Finding the strain along [100] under uniaxial stress that gives YScTaNbO8 (P2) the wanted band gap

At which strain along [100] under uniaxial stress does the band gap of YScTaNbO8 (P2) reach 4.12 eV, within 0.01 eV? I answer this question with r2SCAN calculations in VASP 6.6.1. I can only run the calculation at the following settings: 0, +1, +2 and +3 %.

A run at 0 % comes first, and it yields 4.15 eV. At the extreme setting I started from, the result was too high. With just one direction left open, +2 % is next, and it gives 4.07 eV.

A linear estimate based on the last two runs gives about +0.8 %. Since +1 % is the nearest setting available, I run it and find 4.11 eV. The result is close enough to the target, so I end the search after three runs.